Searching crystals of space group Cm that contain tellurium for a target Debye temperature

Among 10 crystals of space group Cm that contain tellurium, we want one whose Debye temperature is 147.27 K, within 2.00 K. The Debye temperature is calculated for each candidate in turn, with PET-OMat-S in UPET.

We already have the volume per atom of every candidate from earlier calculations. The table sums it up.

```
candidate      volume per atom (Å³)
TiReSnTe6                     32.09
ZnCd2Hg3Te3S3                 30.38
MgZnPb2Te4                    34.87
Ge6Te5Se                      27.67
Li4SiGeTe6                    30.83
Ge3Sn2Te4Se                   29.56
Zn3CdHgTe5                    32.18
Mg2ZnHg2Te5                   34.35
Ag2HgSiTeSe3                  28.08
Sn4Te2SeS5                    27.41
```

Within crystals of space group Cm that contain tellurium, the Debye temperature is mostly lower when the volume per atom is larger, based on earlier results. We lean on that here.

First up is Li4SiGeTe6, with a Debye temperature of 172.57 K. Since the value is too high, we try Mg2ZnHg2Te5, which has a larger volume per atom of 34.35 Å³. Result: 161.77 K. Too high. Next is MgZnPb2Te4, whose volume per atom is larger at 34.87 Å³, and it gives 147.05 K. This is the crystal we were looking for, so the search stops after three runs.